### Which of the crystals that contain oxygen has the wanted elastic constant C13

We search 12 crystals that contain oxygen for an elastic constant C13 of 96 GPa, within 4 GPa, calculating one candidate at a time with PBE in VASP. The table lists the volume per atom of every candidate, taken from earlier calculations.

<table>
<tr><th>candidate</th><th>volume per atom (Å³)</th></tr>
<tr><td>ZrHfPb2O6 (R3m)</td><td>14.83</td></tr>
<tr><td>BaNb2O6 (P-31m)</td><td>16.02</td></tr>
<tr><td>ScAlO3 (R32)</td><td>10.34</td></tr>
<tr><td>TlAu3O2 (P-3m1)</td><td>22.55</td></tr>
<tr><td>MnO (wurtzite)</td><td>13.86</td></tr>
<tr><td>Zr2HfSnO8 (P-42m)</td><td>11.40</td></tr>
<tr><td>ScAlAg2O4 (P-3m1)</td><td>12.77</td></tr>
<tr><td>YAlO3 (R32)</td><td>11.64</td></tr>
<tr><td>CdO (P6_3mc)</td><td>17.12</td></tr>
<tr><td>Ca2TaAlO6 (P4/mmm)</td><td>11.87</td></tr>
<tr><td>NbCuO3 (R-3c)</td><td>11.28</td></tr>
<tr><td>PbAs2O6 (P-31m)</td><td>13.25</td></tr>
</table>

For crystals that contain oxygen, previous calculations show a trend: as the volume per atom rises, the elastic constant C13 mostly falls. A larger volume per atom therefore suggests a lower elastic constant C13. The first candidate is YAlO3, with an elastic constant C13 of 112 GPa. This is too high, so a crystal with a larger volume per atom is next: ScAlAg2O4, with 12.77 Å³. It gives 72 GPa. The last two results, joined by a straight line, reach the target at a volume per atom of about 12.09 Å³. Next comes Ca2TaAlO6, the closest left at 11.87 Å³, which gives 94 GPa. That settles the search: this crystal is the one wanted.